We look for the crystal among 8 crystals that contain gallium whose minimum direct gap is 4.71 eV, within 0.03 eV, and calculate the minimum direct gap of one candidate at a time with M06-2X in VASP. The crystal structures rest on a relaxation with r2SCAN, carried out before the present calculations. Each candidate's mean atomic mass is known in advance, as the following table shows.

```
candidate   structure  mean atomic mass (u)
AlGaBP3          P3m1                 33.41
Al5GaSb6         P3m1                 77.93
Zn2GaCuTe4      I-42m                 96.80
Al5GaN6          P3m1                 24.06
AlGaInP3         P3m1                 50.74
Al5GaAs6         P3m1                 54.51
Ga2CuAuS4         I-4                 66.03
Ca2GaCuTe4      I-42m                 90.48
```

The choice follows a trend from earlier results for crystals that contain gallium: those with a higher mean atomic mass mostly have a smaller minimum direct gap.

For the first candidate, Al5GaSb6, the calculation gives 3.58 eV. Too low, so we pick a crystal with a lower mean atomic mass. The choice is Al5GaAs6, at 54.51 u, which gives 4.74 eV. This crystal is the one the search looks for, so the search ends.